The task is to find, among 11 crystals of space group C2/c, a crystal with a density of 3.1 g/cm³, within 0.2 g/cm³. Candidates are calculated one at a time with CHGNet 0.3.0+D3(BJ) in the chgnet package. Known values of mean atomic mass for all candidates are given below.

```
candidate  mean atomic mass (u)
ZnWO4                      52.2
SiO2                       20.0
SiF4                       20.8
GeF4                       29.7
CO2                        14.7
SnF4                       38.9
PbF4                       56.6
CdSe2O5                    43.8
GeO2                       34.9
LuNbO4                     55.3
CF4                        17.6
```

In earlier results for crystals of space group C2/c, the density is mostly higher when the mean atomic mass is higher. This relation is used to select the next candidate. Candidate 1 is PbF4, and the result is 7.2 g/cm³. With the result too high, the search turns to a lower mean atomic mass. SiF4, with 20.8 u, gives 2.3 g/cm³. A linear estimate based on the last two results points to a mean atomic mass of about 26.6 u, and GeF4, the nearest remaining candidate at 29.7 u, yields 3.2 g/cm³. The search ends here, since this crystal meets the target within the tolerance.